A crystal with a minimum direct gap of 1.15 eV within 0.04 eV is sought among 10 crystals that contain indium. The calculations, performed one candidate at a time, employ r2SCAN in GPAW. Known values of mean atomic mass for the candidates are given below.

| candidate | structure | mean atomic mass (u) |
|---|---|---|
| AlInAs2 | Pmn2_1 | 72.9 |
| Ga4InSb5 | Cm | 100.3 |
| ZnInCuSe3 | Cm | 80.1 |
| AlInP2 | R3m | 50.9 |
| AlIn3Sb4 | Cm | 107.3 |
| Sc3InN4 | I4/mmm | 38.2 |
| ScInN2 | Cm | 46.9 |
| Sc2InBN4 | P3m1 | 33.9 |
| AlGa3In2As6 | Cm | 76.3 |
| In4SeC2S | I-4 | 74.3 |

For crystals that contain indium, prior data suggest that the mean atomic mass and the minimum direct gap move in opposite directions: a higher mean atomic mass mostly coincides with a smaller minimum direct gap. This relation is used to guide the search. Calculation of the minimum direct gap of In4SeC2S, the first candidate, gives 0.81 eV. This result is too low, so a crystal with a lower mean atomic mass is chosen next: AlInP2, with a mean atomic mass of 50.9 u. It gives 2.09 eV. A linear estimate from the two most recent results suggests a mean atomic mass of approximately 68.1 u. The nearest remaining candidate is AlInAs2, with 72.9 u, which yields 1.15 eV. This crystal is therefore the one sought, and the search ends after three runs.